At what biaxial strain in the (001) plane does SiGe2SnO8 (C2/m) have an in-plane stress of 3.7 GPa, within 0.4 GPa? PBEsol runs in VASP 6.6.1 are used to find out. Runs are possible only at -1, -0.5, +0.5 and +1 %.

Starting at -1 % yields -3.9 GPa. Because more stretching needs more tensile stress, a value that is too low calls for a move toward -0.5 %. There the result is -1.9 GPa. The last two results, joined by a straight line, point to about +0.90 %. At +1 %, the closest setting, the value is 3.8 GPa. Close enough to 3.7 GPa. The search stops after three runs.

For reference, the runs in the order they were carried out:

```
strain (%)  in-plane stress (GPa)
-1                           -3.9
-0.5                         -1.9
1                             3.8
```